We searched for the biaxial strain in the (11-20) plane that brought the strain normal to the plane of Sr2LaRuO6 (R-3) to 1.408 %, within 0.300 %, using PBE calculations performed with Quantum ESPRESSO 7.5. The grid of settings comprised -3, -1.5, +1.5 and +3 % only.

A first calculation was made at +1.5 % and gave -1.306 %. The result was too low. It is known that a crystal that is stretched in a plane usually gets thinner across it. The search therefore moved to -1.5 %, and this run gave 1.250 %. With this result inside the tolerance, the search ended.